Which thickness of a hydrogen-capped film with (11-20) faces gives Ge (P6_3/mmc) a minimum direct gap of 1.3 eV, within 0.1 eV? We answer this with LDA calculations in SIESTA. PBEsol supplies the relaxed structures on which these calculations rest. Here the calculation accepts only a few settings, namely 6, 8, 10 and 12 Å.

Our first setting is 6 Å. It gives 2.3 eV. Our first choice is the setting at one end of the range, and the result is too high. Only one side is left to search. We continue with 8 Å, which gives 1.7 eV.

We are moving toward the target, but too slowly. A run further on, at 10 Å, gives 1.3 eV. That value lies close enough to the target, 1.3 eV, and we stop after three runs.

The following table gathers each of these runs in the sequence we performed them.

```
thickness (Å)  minimum direct gap (eV)
6                                  2.3
8                                  1.7
10                                 1.3
```